### GeBiTe3 (P-31m): number of layers for a specified ionisation energy

Goal: an ionisation energy of 5.094 eV for GeBiTe3 (P-31m), within 0.020 eV, set by number of layers. All runs are r2SCAN+D3(BJ) calculations in the unnamed plane-wave code. Only the following settings are available for runs: 1, 2, 3 and 4 layers.

Run 1 is at 2 layers: 5.226 eV. The result exceeds the target. A second run at 1 layer, to find the direction, gives 5.454 eV.

That step went the wrong way. At 4 layers, on the opposite side, the result is 5.096 eV. With this result inside the tolerance, the search ends. It took three runs.

The following table summarizes each run in the sequence in which it was carried out.

| layers | ionisation energy (eV) |
|---|---|
| 2 | 5.226 |
| 1 | 5.454 |
| 4 | 5.096 |